**Finding the strain along [11-20] under uniaxial stress that gives ScGaO3 (R3c) a target transverse strain**

The question here is at which strain along [11-20] under uniaxial stress the transverse strain of ScGaO3 (R3c) reaches 0.3 %, within 0.1 %, and we answer it with PBE calculations in VASP. Only the settings -1.6, -0.8, +0.8 and +1.6 % are available for runs, so the search is limited to these.

The first run, at +1.6 %, gives −0.5 %. Our current value is too low. Physics points the way here: a crystal that is stretched in one direction usually shrinks across it. Following that, we moved to +0.8 % and obtained −0.3 %. The linear estimate from the last two runs is about −1.60 %. The closest setting we can use is −1.6 %, which yields 0.6 %. A linear estimate based on the last two runs suggests about −0.80 %, so the next run is at −0.8 %, which comes out at 0.3 %. That is close enough to the target of 0.3 %, and no further runs are needed.